## Screening crystals that contain nitrogen by effective electron mass

Using SIESTA at the PBE level, we looked for a crystal among 11 crystals that contain nitrogen whose effective electron mass is 0.61 mₑ, within 0.07 mₑ, one calculation at a time. From earlier calculations, the candidates have the following minimum direct gaps:

| candidate | minimum direct gap (eV) |
|---|---|
| GaAlN2 (Cm) | 2.834 |
| GaInN2 (Pmc2_1) | 0.433 |
| Y2ScInN4 (R3m) | 1.519 |
| Zr2SnN4 (Imma) | 1.291 |
| YGa2B3N6 (P3m1) | 1.242 |
| YIn2N3 (P-3m1) | 0.689 |
| Y2Sc2InN5 (C2/m) | 1.292 |
| Al5InN6 (P3m1) | 1.521 |
| Li16Sb2N8O (R-3) | 2.554 |
| TaNbAl2N4O2 (P1) | 2.836 |
| Sc3In2N5 (R-3m) | 1.859 |

Going by earlier results for crystals that contain nitrogen, candidates with a larger minimum direct gap should mostly have a larger effective electron mass, so the choice is made on that basis.

Starting with Y2ScInN4, we obtain 0.37 mₑ.

Since the value falls short, we chose Sc3In2N5, with a larger minimum direct gap of 1.859 eV, and obtained 0.60 mₑ.

This meets the target of 0.61 mₑ, so it is the crystal in question.